## Finding the right strain along [001] under uniaxial stress for a target mean nearest-neighbour distance in Nb2O5 (C2/m)

Using PET-OMat-S in UPET, I looked for the strain along [001] under uniaxial stress at which the mean nearest-neighbour distance of Nb2O5 (C2/m) equals 1.8948 Å to within 0.0006 Å. I could only run the calculations at -3, -2, -1 and 0 %, so the answer has to come from those settings.

The first calculation, at 0 %, comes out at 1.8829 Å. Because I had started at an extreme setting and fallen short, there was only one direction left to go. I moved to -2 % and obtained 1.8901 Å. A straight line through the last two runs reaches the target at about -3.3 %. The nearest setting available is -3 %, and it gives 1.8949 Å. This falls within the tolerance, and I stopped there.